The question is at which pressure the lattice parameter c of Si3GeSn2 (I-4m2) equals 17.6098 Å, to within 0.0100 Å. It is answered by PBE calculations carried out in CP2K 2026.2. Runs are available only at the following settings: 0, 1, 2 and 3 GPa.

The initial calculation at 0 GPa yields 17.7950 Å.
Because pressure usually shortens the lattice parameters, and the value obtained so far is too high, the search moves to 2 GPa. This run gives 17.6131 Å.
The result agrees with the target of 17.6098 Å within the tolerance. The search is complete after two runs.